The question is which of 12 crystals that contain selenium reaches a minimum direct gap of 1.6 eV within 0.1 eV. Calculations with r2SCAN+D3(BJ) in the unnamed plane-wave code address one candidate at a time. Before these calculations, all structures had been relaxed with r2SCAN. The table lists the mean atomic mass of each candidate, known beforehand.

| candidate | mean atomic mass (u) |
|---|---|
| Zn2CdSe2S (P3m1) | 72.20 |
| Zn2BeSe2S (P3m1) | 54.96 |
| Zn2Cd3Se2S3 (R3m) | 72.21 |
| LaNbSe4 (I4_1/a) | 91.28 |
| LiGaSiSe4 (I-4) | 60.09 |
| GaAuSiSe4 (I-4) | 87.24 |
| GaCuSiSe4 (I-4) | 68.18 |
| Cd3SeS2 (Imm2) | 80.05 |
| Mg4CdTe4Se (R-3m) | 79.90 |
| GaAgSiSe4 (I-4) | 74.51 |
| Zn5Te4Se (R3m) | 91.63 |
| ZnCdSeS (R3m) | 72.21 |

Guide for the choice: in earlier results on crystals that contain selenium, those with a higher mean atomic mass mostly had a smaller minimum direct gap.

The search begins with GaCuSiSe4, which gives 1.9 eV.

A candidate with a higher mean atomic mass should bring the value down. The next one is Zn2Cd3Se2S3, whose mean atomic mass is 72.21 u, and it gives 1.2 eV.

By a linear estimate from the last two results, the target lies at about 69.91 u in mean atomic mass. Next is Zn2CdSe2S (72.20 u): 1.7 eV.

This crystal matches the target of 1.6 eV. The search ends after three runs.